The biaxial strain in the (001) plane at which Ba2Cd2BiAsF2 (P4mm) reaches a target mean nearest-neighbour distance

The question here is which biaxial strain in the (001) plane sets the mean nearest-neighbour distance of Ba2Cd2BiAsF2 (P4mm) to 2.783 Å, within 0.001 Å, and we answer it with PBE calculations in the unnamed plane-wave code. Only the settings -1, -0.5, 0, +0.5 and +1 % are open to calculation.

The search begins at 0 %, where the result is 2.787 Å. The current result is too high. It is known that stretching a crystal usually moves its atoms apart. The search accordingly steps to -1 %, where the value becomes 2.779 Å. A straight line through the last two runs reaches the target at about -0.50 %. The nearest available setting is -0.5 %, and it gives 2.783 Å. This lies within the tolerance of the target, so the search ends.